Among 10 crystals with the rock-salt structure, the one sought has a lattice parameter a of 5.35 Å, allowing 0.08 Å. Its lattice parameter a is obtained candidate by candidate with SevenNet-0 in SevenNet. The mean atomic mass of each candidate is already known:

| candidate | mean atomic mass (u) |
|---|---|
| CoSi | 44 |
| NiI | 93 |
| CdO | 64 |
| LaBi | 174 |
| ZrP | 61 |
| MnO | 35 |
| LaTe | 133 |
| ErBi | 188 |
| TiC | 30 |
| MgSe | 52 |

For crystals with the rock-salt structure, earlier results show that the lattice parameter a is mostly larger where the mean atomic mass is higher. This rule guides which candidate comes next. A first calculation, for TiC, yields 4.34 Å. The value is below the target. A candidate with a higher mean atomic mass, LaTe at 133 u, gives 6.49 Å. Linear estimate: a mean atomic mass near 78 u. The closest remaining candidate is CdO, at 64 u, with a result of 4.78 Å. A straight line through the last two results puts the target at a mean atomic mass of about 87 u. Of the remaining candidates, NiI comes nearest (93 u) and gives 5.39 Å. Here the crystal that was looked for is found, and no further candidates are needed.